Required biaxial strain in the (100) plane for a given density of Ru2Si (Pnma)

Goal: find the biaxial strain in the (100) plane that brings the density of Ru2Si (Pnma) to 9.894 g/cm³ within 0.020 g/cm³, using r2SCAN calculations in the unnamed plane-wave code. Only the following settings can be run: -1, 0, +1 and +2 %.

Starting point: 0 %, with a result of 9.814 g/cm³. It is known that stretching a crystal usually lowers its density. The value I have is too low, so I stepped to -1 % on the appropriate side and obtained 9.904 g/cm³. This is close enough to the target of 9.894 g/cm³, and the search ends after two runs.